## Crystals that contain niobium screened for a target density

The task is to find, among 9 crystals that contain niobium, one whose density equals 8.323 g/cm³ within 0.200 g/cm³. Calculations with PET-OMAD-S in UPET are done one candidate at a time. Each candidate is listed with its mean atomic mass, which is known beforehand.

```
candidate   structure  mean atomic mass (u)
ZrTi4Nb3N8        R3m                  42.1
TiTa2NbN4       I-4m2                  69.8
Nb2Mo          I4/mmm                  93.9
Hf3NbN4          Cmmm                  85.6
HfNbCN         P4/mmm                  74.4
TaNbC2           C2/c                  74.5
Ta3Nb3GaPt        R-3                 135.8
Nb4CN2         I4/mmm                  58.8
Zr3Hf2NbN6       P3m1                  67.3
```

We draw on earlier results for crystals that contain niobium. In these, a higher mean atomic mass usually comes with a higher density. The search is guided accordingly.

The first candidate is Ta3Nb3GaPt. Its density comes out as 13.384 g/cm³.

The result lies above the target. We therefore turn to a crystal with a lower mean atomic mass: TiTa2NbN4, at 69.8 u. Its value is 11.325 g/cm³.

This is too high. The next candidate should have a lower mean atomic mass. We take ZrTi4Nb3N8, with a mean atomic mass of 42.1 u. It gives 6.946 g/cm³.

On a linear estimate, the target corresponds to a mean atomic mass of about 50.8 u. The nearest remaining candidate is Nb4CN2, with a mean atomic mass of 58.8 u. It yields 8.199 g/cm³.

This is the crystal we were looking for.